Tuning the mean nearest-neighbour distance of YNi (Pnma) through the pressure

For YNi (Pnma), the pressure is varied until the mean nearest-neighbour distance reaches 2.6295 Å within 0.0030 Å, with each run calculated by PBEsol in Quantum ESPRESSO 7.5. At settings other than 0, 2.5, 5 and 10 GPa, no runs could be done.

At 0 GPa, the first calculation gives 2.6581 Å. Up to this point the value was too high. It is known that pressure usually brings the atoms closer together, so the search moved to 2.5 GPa and obtained 2.6467 Å.

A linear estimate based on the last two runs points to about 6.3 GPa. We therefore run at 5 GPa, the closest available setting, and obtain 2.6378 Å. Going in the same direction, the next run is at 10 GPa, since the last step was not large enough. The result is 2.6223 Å. No available setting meets the target. The results for 5 GPa and 10 GPa enclose 2.6295 Å, yet both lie outside the tolerance. Of these, 10 GPa comes closest with 2.6223 Å. Interpolating in a straight line gives about 7.7 GPa for the setting that would match.